The aim is to find the biaxial strain in the (001) plane for which HfO2 (rutile) has an effective hole mass of 1.85 mₑ, with a tolerance of 0.01 mₑ. Each run is a calculation with LDA in Quantum ESPRESSO 7.5. Calculations are available only at the following settings: -0.8, 0, +0.8 and +1.6 %.

At +1.6 %, the first run gives 2.04 mₑ. The first run was made at an extreme setting, and the result was above the target. Only one side of the range is left to try. With 0 % the value is 1.89 mₑ. A straight line through the two latest points meets the target at roughly -0.43 %, so the next run is at the nearest available setting, -0.8 %. It yields 1.85 mₑ. That is close enough to the target of 1.85 mₑ, and the search ends after three runs.

All runs mentioned above appear in the table below, listed in the order in which they were made.

```
strain (%)  hole mass (mₑ)
1.6                   2.04
0                     1.89
-0.8                  1.85
```